## Screening crystals of space group P2_1/m that contain selenium for a target mean nearest-neighbour distance

We search 12 crystals of space group P2_1/m that contain selenium for a mean nearest-neighbour distance of 2.536 Å. The tolerance is 0.010 Å. Candidates are calculated one after the other with r2SCAN+rVV10 in VASP 6.6.1. We already know the mean atomic mass of all candidates. The table shows it.

\begin{tabular}{lr}
\hline
candidate & mean atomic mass (u) \\
\hline
ZrSe3 & 82.03 \\
Ge2TeSe & 87.96 \\
HfSeS & 96.51 \\
WMoTe3Se & 123.59 \\
Al6Se7 & 54.98 \\
Pb2TeSe & 155.24 \\
GeSnSeS & 75.59 \\
In6Se7 & 95.52 \\
Mo2SeS3 & 61.18 \\
W2Se3S & 106.11 \\
WMoSe4 & 99.28 \\
Sn2TeSe & 111.00 \\
\hline
\end{tabular}

This trend holds for crystals of space group P2_1/m that contain selenium in earlier results: a higher mean atomic mass mostly means a larger mean nearest-neighbour distance. It guides the next choice. For Ge2TeSe, the first candidate, the mean nearest-neighbour distance is 2.629 Å. This is too high, so a crystal with a lower mean atomic mass is next: GeSnSeS, with 75.59 u. It gives 2.522 Å. By a straight line through the last two points, the target lies near a mean atomic mass of 77.21 u. We take ZrSe3, with 82.03 u, and obtain 2.543 Å. This crystal matches the target of 2.536 Å. No further candidates are needed.